This study searches for the biaxial strain in the (001) plane that brings the volume per atom of RhRu5 (Pmm2) to 13.803 Å³, to within 0.030 Å³, using PET-OMat-S calculations in UPET 0.3.1. Only the settings -1, 0, +1 and +2 % were available for the runs.

A first calculation at −1 % returns 13.616 Å³. At this point the result is too low. It is known that stretching a crystal usually gives it more volume. This points the search toward +1 %, where the value is 13.995 Å³. A straight line through the last two runs reaches the target at about 0.0 %. The nearest available setting is 0 %, which gives 13.804 Å³. Since this falls within the tolerance, the search is finished.